## Locating, among crystals that contain tantalum, a crystal of given maximum zone-centre phonon frequency without LO shift

Which of 9 crystals that contain tantalum reaches a maximum zone-centre phonon frequency without LO shift of 644.3 cm⁻¹, within 10.0 cm⁻¹? To answer this, I computed the maximum zone-centre phonon frequency without LO shift of one candidate at a time with PET-OMat-S in UPET 0.3.1.

Table 1 lists the bulk modulus of each candidate, taken from earlier calculations.

```
candidate	structure	bulk modulus (GPa)
TiTa2CN2	P-6m2	283.4
TaNbCoRu5	Pmm2	254.4
Ta2MoC3	I4/mmm	306.3
Zr2TaC	P6_3/mmc	148.0
Zr2TaN3	I4/mmm	263.4
TaNbV2N4	Pmm2	329.9
TaNbAlMo3	Cmm2	196.3
Ta3GeN	Cmcm	221.0
Zr3TaN4	R-3m	258.2
```

Within crystals that contain tantalum, earlier calculations show that the maximum zone-centre phonon frequency without LO shift mostly rises together with the bulk modulus, such that a higher bulk modulus means a higher maximum zone-centre phonon frequency without LO shift. The search followed this trend. My first calculation was for TaNbAlMo3, giving 338.0 cm⁻¹. With the result too low, I selected TiTa2CN2, which has a higher bulk modulus of 283.4 GPa. It yielded 650.7 cm⁻¹. This agrees with 644.3 cm⁻¹ within the tolerance, so no further candidates needed to be examined.